Which strain along [0001] under uniaxial stress gives Al2AsP (P3m1) a band gap of 2.384 eV within 0.009 eV? Calculations with G0W0@PBE in VASP answer this. The calculations start from structures that had already been relaxed with PBEsol. Only -3, -2, -1 and 0 % can be used as settings for the runs.

Starting from −3 % gives 2.240 eV. Since the first run, at the extreme setting, came out too low, the search can only move in one direction. −2 % comes next and gives 2.358 eV. The last step went the right way but not far enough. Going further, to −1 %, gives 2.388 eV. This meets the target within the tolerance, which ends the search.